**Selection of a crystal from crystals that contain tantalum for a set density**

The aim was to find which of 13 crystals that contain tantalum had a density of 8.255 g/cm³, within 0.200 g/cm³. The density was calculated with PBEsol in Quantum ESPRESSO for one candidate at a time. The following table gives the mean atomic mass of each candidate, which was known before the search began.

| candidate | mean atomic mass (u) |
|---|---|
| TiTa2VB4 (P2/m) | 63.0 |
| TaSi2Ge2C (P3m1) | 65.7 |
| TaCoNiRu (Pmmm) | 99.9 |
| TaZnSbO6 (F-43m) | 51.6 |
| TaNbP2 (P3m1) | 84.0 |
| Ti2TaPd3Ge3 (Amm2) | 90.4 |
| Ti2TaC2N (I4mm) | 52.5 |
| TaV2W (Heusler) | 116.7 |
| Ti3TaW4 (Cmmm) | 132.5 |
| TaPb2BiO6 (R-3) | 90.0 |
| Ta2NbN3 (Pmm2) | 82.8 |
| TaFe2 (cubic Laves) | 97.5 |
| TiTaAl2 (I4/mmm) | 70.7 |

For crystals that contain tantalum, previous results indicated that the mean atomic mass and the density mostly rose together, those with a higher mean atomic mass having a higher density. This informed the selection. The first candidate was TaFe2, whose density came out as 12.870 g/cm³. Being too high, the result led to the choice of Ti2TaC2N, a crystal with a lower mean atomic mass of 52.5 u, which yielded 8.618 g/cm³. As the value exceeded the target, the next candidate was TaZnSbO6, whose mean atomic mass was lower at 51.6 u. The result was 6.514 g/cm³. The search, which comprised three runs in total, did not produce the wanted crystal. Its guiding rule and the results obtained up to that point required a mean atomic mass from 51.6 u to 52.5 u, and no remaining candidate met this condition. The nearest result, 8.618 g/cm³, belonged to Ti2TaC2N.